The density of ZrHf3N4 (C2/m) as a function of strain along [001] under uniaxial stress, with a search for a target value

I look for the strain along [001] under uniaxial stress at which the density of ZrHf3N4 (C2/m) comes to 11.99 g/cm³, within 0.01 g/cm³, using PET-OMat-S in UPET 0.3.1. Only the settings -2, -1, 0, +1 and +2 % can be calculated here.

The first run, at -2 %, gives 12.13 g/cm³. The value so far is too high. Since stretching a crystal usually lowers its density, I moved to 0 %, which gave 12.04 g/cm³. From a straight line through the last two points, the target should lie at about +1.1 %. The closest setting I can use is +1 %, and it gives 11.99 g/cm³. With this, the search is done. The result is within the tolerance, and it took three runs.